The aim was a minimum direct gap of 3.738 eV for Al4GaInN6 (Cm), within 0.004 eV, by adjusting the biaxial strain in the (100) plane. All runs were HSE06@PBE calculations in GPAW 26.7.0. The structures had already been relaxed with PBEsol before any of these calculations. I should mention that I'm limited to -1.6, -0.8, 0, +0.8 and +1.6 %, and runs at any other setting aren't possible.

The first run, at 0 %, gave 3.712 eV.

Too low, then, though from one point there's no telling which way to go. I therefore did a second run at +1.6 %, which came out at 3.652 eV.

Fitting a straight line to the last two runs points to about −0.69 %. The run at −0.8 %, as close to that as the settings allow, gave 3.730 eV.

That step went the right way but not far enough, so I went further, to −1.6 %, which gave 3.739 eV.

That falls within the tolerance, so no further runs were needed.

All the runs are set out below in chronological order.

```
strain (%)  minimum direct gap (eV)
0                             3.712
1.6                           3.652
−0.8                          3.730
−1.6                          3.739
```